I want to find the strain along [110] under uniaxial stress at which TaC (rock salt) has a volume per atom of 11.692 Å³, to within 0.008 Å³. The runs use BLYP in VASP. Runs are possible only at the following settings: -0.8, 0, +0.8 and +1.6 %.

I start at 0 %, which gives 11.637 Å³.
The value so far is too low. Since stretching a crystal usually gives it more volume, the next run moves to +0.8 %, which gives 11.687 Å³.
The result is within the tolerance, so no further runs are needed. The search took two runs in total.